## A target electron affinity in films with (001) faces

Which of these 14 films with (001) faces has an electron affinity of 3.975 eV, within 0.200 eV? We'll check them one by one, using LDA in SIESTA. One thing to know: the crystal structures came from an earlier relaxation with PBEsol. First, the band gap of each candidate. These come from earlier calculations.

```
candidate,crystal structure,film,band gap (eV)
HfPbO3(001),Pnma,11.6 Å,2.06
SnO2(001),P4_2/mnm,6.4 Å,0.66
HfSO(001),P2_13,11.3 Å,1.97
SiGe(001),C2/c,"13.9 Å, H-capped",0.95
ZrTiO4(001),C2/m,14.4 Å,2.52
BiS2(001),C2/m,22.0 Å,0.94
CrO2(001),P4_2/mnm,5.8 Å,0.46
SiGeO4(001),P-42_1m,16.7 Å,0.84
AlPO4(001),P2_1,4.5 Å,5.75
WPbS4(001),I4_1/a,11.6 Å,0.79
KF(001),rock salt,10.6 Å,5.84
SiO2(001),P4_12_12,8.8 Å,3.67
MgZnO2(001),I4_1/amd,6.4 Å,1.54
Ba2PbO4(001),I4/mmm,6.6 Å,1.70
```

Earlier results on films with (001) faces tell us something. Band gaps and electron affinities mostly move in opposite directions there. A larger band gap points to a smaller electron affinity. That guides the search. Start with HfSO(001). It comes out at 3.186 eV. Below target. Next is SiGe(001), whose band gap is smaller, at 0.95 eV. We get 3.889 eV. That is close enough to 3.975 eV. We are done after two runs.